**Screening of sheets that contain tellurium for a target energy above the bulk**

This search looked for a crystal among 12 sheets that contain tellurium with an energy above the bulk of 0.42 J/m², within 0.01 J/m². The energy above the bulk was computed one candidate at a time, with CHGNet 0.3.0+D3(BJ) in the chgnet package.

The table below lists the layer spacing of each candidate, taken from earlier calculations.

| candidate | form | layer spacing (Å) |
|---|---|---|
| MnBi2Te2Se2 | 2 layers | 13.66 |
| Sb2Te3 | 2 layers | 10.35 |
| Sb4Te3Se3 | 2 layers | 9.94 |
| As2Te3 | 2 layers | 7.29 |
| WTeSe | 2 layers | 6.70 |
| Ga2TeSe | 3 layers | 8.16 |
| BiSbTe3 | 3 layers | 10.17 |
| MoTeSe | 2 layers | 6.58 |
| W2TeS3 | 2 layers | 6.46 |
| MnBi2Te4 | 2 layers | 13.95 |
| Sb2Te2Se | 3 layers | 10.00 |
| Bi2Te3 | 2 layers | 10.33 |

For sheets that contain tellurium, earlier results had shown that a larger layer spacing mostly went with a lower energy above the bulk. The next candidate was chosen with this in mind.

The first calculation was for MnBi2Te2Se2, and the result was 0.35 J/m². This was too low, so a crystal with a smaller layer spacing was chosen next: Sb2Te3, whose layer spacing was 10.35 Å. It gave 0.38 J/m². The value was too low. The next candidate therefore had a smaller layer spacing: Sb4Te3Se3, with 9.94 Å, which gave 0.39 J/m². Because the result was too low, the search turned to a smaller layer spacing. Ga2TeSe, with a layer spacing of 8.16 Å, gave 0.42 J/m². This matched the target of 0.42 J/m², and the search was stopped.